### Search among crystals of three elements for a prescribed mean nearest-neighbour distance

Calculations with PBEsol0 in VASP 6.6.1 were performed for one candidate at a time, to identify which of 11 crystals of three elements has a mean nearest-neighbour distance of 2.6279 Å within 0.0300 Å.

The candidates and their known values of mean atomic mass are given in the table below.

```
candidate	mean atomic mass (u)
Mg2ZnO3 (I4/mmm)	27
Ga3InSb4 (P-43m)	101
In6AsN5 (P31m)	69
B2AsN (P-4m2)	28
CaPbF4 (P4/mmm)	54
Sc6AsN5 (P31m)	35
GaTlSe2 (I4/mcm)	108
Mg2CdO3 (I4/mmm)	35
MgCd3S4 (P-43m)	61
Al6AsN5 (P31m)	26
B4AsN3 (P-43m)	20
```

For crystals of three elements, earlier results indicate that the mean nearest-neighbour distance tends to be larger when the mean atomic mass is higher. This was used to select the next candidate.

The first candidate is B2AsN, with a mean nearest-neighbour distance of 1.7626 Å. Since the value falls short of the target, GaTlSe2 was taken next because of its higher mean atomic mass of 108 u. The result is 2.6119 Å. The result matches the target of 2.6279 Å within the tolerance, so this is the crystal sought.